Finding a crystal with a chosen Fermi velocity among crystals that contain lead

One at a time, candidates from 14 crystals that contain lead are calculated with PBEsol in FLEUR MaX-R8.1, until one shows a Fermi velocity of 6.1 ×10⁵ m/s within 0.3 ×10⁵ m/s. The geometries come from an earlier relaxation with r2SCAN.

The mean atomic mass of each candidate is already known and is listed below:

```
candidate           mean atomic mass (u)
Mn3Pb (Cu3Au type)                    93
PbTe (CsCl type)                     167
PbSe (CsCl type)                     143
PbSb (P6/mmm)                        164
IrPb (R-3m)                          200
ZnPbTe2 (R-3m)                       132
Fe2CoPb (F-43m)                       94
HgPbTeSe (R3m)                       154
Au3Pb (Fm-3m)                        200
GePb2C (R3m)                         125
FeCo2Pb (Heusler)                     95
IrPb (CsCl type)                     200
GeSnPb2 (P-4m2)                      151
ZrPbPI (R3m)                         114
```

In earlier results for crystals that contain lead, mean atomic mass and Fermi velocity have mostly risen together, a higher mean atomic mass going with a higher Fermi velocity. This helps decide which candidate to try.

The search starts with Au3Pb, whose Fermi velocity comes out as 10.0 ×10⁵ m/s. Too high, so HgPbTeSe is tried next, with a lower mean atomic mass of 154 u. Its result is 3.8 ×10⁵ m/s. A linear estimate places the target at a mean atomic mass of about 171 u. The nearest candidate still available is PbTe, with 167 u, and its result is 6.1 ×10⁵ m/s. That matches the target of 6.1 ×10⁵ m/s, and the search stops with this crystal.